Matching a target volume per atom within a set of crystals that contain bismuth

In this exercise, we search 11 crystals that contain bismuth for one with a volume per atom of 10.911 Å³, to within 0.800 Å³. Each candidate is calculated separately with PBE+D3 in Quantum ESPRESSO. For every candidate, the mean atomic mass is known in advance. Here are the values:

```
candidate          mean atomic mass (u)
BiIO (P4/nmm)                       117
BiPSe4 (Cmcm)                        93
BiClO (P4/nmm)                       87
BiSbTe2Se (R3m)                     133
Ca3BiN (Pm-3m)                       69
BiPO4 (Cmcm)                         51
LaAl2BiO6 (I-42m)                    50
Bi2Te3 (R-3m)                       160
BiBrO (P4/nmm)                      102
MgBi2 (P6/mmm)                      147
BiI2 (I4/mmm)                       154
```

For crystals that contain bismuth, a higher mean atomic mass mostly goes with a larger volume per atom, according to earlier results. This helps us decide which candidate to try. The first candidate is Ca3BiN, and its volume per atom comes out as 22.928 Å³. Too high. Next is LaAl2BiO6, whose mean atomic mass is lower, at 50 u. Its result is 10.949 Å³. This is within the tolerance, so this crystal is the one we were looking for.